# Matching a target effective hole mass within a set of crystals that contain arsenic

In this example we have 14 crystals that contain arsenic and want to find one whose effective hole mass is 0.203 mₑ, within 0.009 mₑ. The effective hole mass is calculated for one candidate at a time, using r2SCAN in VASP. The geometry of each crystal was taken from a previous relaxation, which used PBEsol as its method.

The table below lists the minimum direct gap of all candidates, taken from calculations done earlier.

\begin{tabular}{lrr}
\hline
candidate & structure & minimum direct gap (eV) \\
\hline
Li3AsO4 & I4/mmm & 2.57 \\
In6AsP5 & C222 & 0.95 \\
AlIn2AsP2 & Cm & 1.45 \\
AlBAsN & R3m & 1.01 \\
Al2AsP & R3m & 2.61 \\
Al3Ga4As6P & I-4m2 & 1.52 \\
Al3AsP2 & Imm2 & 1.91 \\
Al2GaAs2P & Cm & 1.93 \\
AlIn6As3P4 & R3m & 0.70 \\
Al4AsP3 & Cm & 2.05 \\
Al4GaAs5 & I-4 & 2.23 \\
AlGa3Sb2As2 & P-4m2 & 0.77 \\
Al3Ga2Sb2As3 & Cm & 1.36 \\
Ga3SbAsP & Imm2 & 0.69 \\
\hline
\end{tabular}

We can let earlier results guide the search. Among crystals that contain arsenic, those with a larger minimum direct gap have mostly also shown a larger effective hole mass.

1. Our first choice is Al2GaAs2P. Its effective hole mass turns out to be 0.255 mₑ.
2. This is too high, so we next try a crystal with a smaller minimum direct gap: Al3AsP2, whose minimum direct gap is 1.91 eV. It gives 0.335 mₑ.
3. With Al3AsP2, the value went the wrong way, so the minimum direct gap cannot be the only thing that counts. The search goes on. Since the result is too high, the next candidate should have a smaller minimum direct gap. Al3Ga4As6P, at 1.52 eV, gives 0.219 mₑ.
4. A linear estimate from the last two results gives a minimum direct gap of about 1.47 eV. The closest remaining candidate is AlIn2AsP2, at 1.45 eV. The result is 0.226 mₑ.
5. Contrary to the rule, AlIn2AsP2 takes us further from the target. Clearly the minimum direct gap alone does not decide the outcome, so we carry on. Since the result is too high, the next candidate should have a smaller minimum direct gap. Al3Ga2Sb2As3, at 1.36 eV, gives 0.198 mₑ.

This crystal therefore meets the target of 0.203 mₑ within the tolerance, and the search stops after five runs.